Looking through crystals that contain lithium for the right Young's modulus

Which of 12 crystals that contain lithium has a Young's modulus of 82.50 GPa, to within 5.00 GPa? We calculate the Young's modulus for one candidate at a time, using PET-MAD-S 1.6 in UPET 0.3.1. Before we begin, it helps to look at the mean nearest-neighbour distance of each candidate, known from earlier calculations.

| candidate | structure | mean nearest-neighbour distance (Å) |
|---|---|---|
| LiYS2 | R-3m | 2.73 |
| LiNbO3 | R3c | 1.91 |
| LiZnPSe4 | I-4 | 2.30 |
| Li2ZrWO6 | R3 | 1.94 |
| LiMg7 | Im-3m | 3.06 |
| LiPbH3 | cubic perovskite | 2.03 |
| BaSrLi2Cl6 | P4/mmm | 2.60 |
| Li2LuBiS4 | C2/m | 2.69 |
| LiLu | CsCl type | 3.08 |
| Li2In3Sn2Pb | Pmmm | 3.17 |
| Li2AlTl | Heusler | 2.84 |
| LiAs | P4/mmm | 2.82 |

In earlier results for crystals that contain lithium, the mean nearest-neighbour distance and the Young's modulus mostly move in opposite directions, with a larger mean nearest-neighbour distance going with a lower Young's modulus. This tells us which candidate to pick.

Our first calculation is for BaSrLi2Cl6, and it gives 57.32 GPa. That is too low, so we pick a crystal with a smaller mean nearest-neighbour distance: LiZnPSe4, whose mean nearest-neighbour distance is 2.30 Å. It gives 39.34 GPa. This time the rule of thumb fails: LiZnPSe4 is further from the target than before. So mean nearest-neighbour distance is not all that counts, and we keep going. Since the value is too low, we look for a smaller mean nearest-neighbour distance. LiNbO3 has 1.91 Å, and its result is 157.66 GPa. Fitting a straight line to the last two results, we expect the target near a mean nearest-neighbour distance of 2.16 Å. We try LiPbH3, the nearest remaining candidate at 2.03 Å, and get 78.08 GPa. This lies within the tolerance, so we have found our crystal after four runs.